This search asks which thickness of a hydrogen-capped film with (100) faces gives Si3Sn (Pmn2_1) an electron affinity of 3.30 eV, to within 0.03 eV. Each step is a BLYP calculation in VASP 6.6.1. All calculations start from crystal structures that r2SCAN has already relaxed. Only the settings 4, 6, 8.1 and 10.1 Å are available for calculation.

The first run, at 8.1 Å, gives 3.21 eV.
That is too low, and one run does not show which way to go, so we try 10.1 Å. It gives 3.30 eV.
This one is within the tolerance, and the search finishes.